I am searching 13 crystals that contain gallium for a maximum zone-centre phonon frequency without LO shift of 374.8 cm⁻¹, within 20.0 cm⁻¹, calculating one candidate at a time with HISS in the unnamed plane-wave code. Here is the mean nearest-neighbour distance of each candidate, as known from earlier work:

| candidate | structure | mean nearest-neighbour distance (Å) |
|---|---|---|
| BaMgGa3 | I-4m2 | 2.8375 |
| GaAgO2 | R-3m | 2.0110 |
| ScGaO3 | R-3c | 1.9611 |
| GaCuSe2 | I-42d | 2.4139 |
| Ga2TeSeS | Cc | 2.3708 |
| AlGaIn2Se4 | I-42m | 2.5875 |
| Mg2GaAgTe4 | I-42m | 2.6851 |
| YGaO3 | R-3c | 2.0029 |
| Ga2Cu2Se3S | C2 | 2.3373 |
| AlGaIn2Te4 | I-42m | 2.8155 |
| GaIn3N4 | P-43m | 2.0291 |
| LuGaO3 | R-3c | 1.9920 |
| Y3GaO | Pm-3m | 2.5350 |

Among crystals that contain gallium, a larger mean nearest-neighbour distance has mostly gone with a lower maximum zone-centre phonon frequency without LO shift in earlier results, so I let that guide the choice.

Candidate 1 is ScGaO3. Result: 752.2 cm⁻¹.

Too high. I moved to Y3GaO, whose mean nearest-neighbour distance is larger (2.5350 Å), and got 437.1 cm⁻¹.

Linear estimate: mean nearest-neighbour distance about 2.6485 Å. Nearest remaining: Mg2GaAgTe4, 2.6851 Å. Result: 263.3 cm⁻¹.

The linear estimate from the last two results is a mean nearest-neighbour distance of about 2.5888 Å. The closest remaining candidate is AlGaIn2Se4, at 2.5875 Å, which gives 387.4 cm⁻¹.

That matches 374.8 cm⁻¹ within tolerance, so I have my crystal.